Tuning the mean nearest-neighbour distance of AlGaIn4P6 (Cm) through the strain along [100] under uniaxial stress

This search looks for the strain along [100] under uniaxial stress that gives AlGaIn4P6 (Cm) a mean nearest-neighbour distance of 2.4965 Å, within 0.0006 Å. Each run is a calculation with PBE in CP2K. The calculations could be run only at -1.5, 0, +1.5 and +3 %.

The first run, at 0 %, gives 2.4932 Å.

The result is too low. Basic physics says that stretching a crystal usually moves its atoms apart. This makes +1.5 % the sensible next setting. It returns 2.4968 Å. This result is close enough to the target of 2.4965 Å. The search is over after two runs.